## Solution: tuning the minimum direct gap of B3Sb2P (P3m1) through the biaxial strain in the (0001) plane

Here I determine the biaxial strain in the (0001) plane at which B3Sb2P (P3m1) reaches a minimum direct gap of 0.998 eV, within 0.020 eV, by calculation with PBEsol in ABINIT. Runs are only possible at -1, 0, +1 and +2 %.

Starting at +1 %, I get 0.850 eV.

Too low. I need a second run to see which way to move, and at -1 % I obtain 1.121 eV.

A straight line through the last two runs reaches the target at about -0.1 %. The nearest available setting is 0 %, which gives 0.985 eV.

With 0.985 eV at 0 %, the target of 0.998 eV is reached, after three runs in total.

The following table gathers the runs in sequence, from the first to the last.

```
strain (%)  minimum direct gap (eV)
1                             0.850
-1                            1.121
0                             0.985
```